## Adjustment of biaxial strain in the (0001) plane to reach a specified band gap for GePbB2O6 (R-3)

A target band gap of 3.658 eV for GePbB2O6 (R-3), within 0.008 eV, is approached by varying the biaxial strain in the (0001) plane, with each run computed using PBE in ABINIT. Calculations were restricted to -1.5, -1, -0.5 and 0 %.

The first run, at 0 %, gives 3.549 eV.
The value from the first run at an extreme setting was found to be too low, which left settings on one side only. −1 % was taken next and gave 3.655 eV.
The tolerance is therefore satisfied, and the search was completed after two runs.